This brief records a search for the biaxial strain in the (110) plane that brings the minimum direct gap of Ba2HfTiO6 (P4/mmm) to 1.90 eV, to within 0.01 eV, using PBEsol as implemented in VASP. Calculations are available only at the following settings: -3, -2, -1 and 0 %.

The first run, at 0 %, gives 1.96 eV.

An extreme setting was used for the first run, and the resulting value exceeded the target. The remaining settings all lie on one side of it. Of these, −1 % came next and gave 1.93 eV.

The straight line through the previous two results meets the target at about −2.0 %. Taking the nearest available setting, −2 %, the value obtained is 1.90 eV.

This lies within the tolerance, and the search ends here.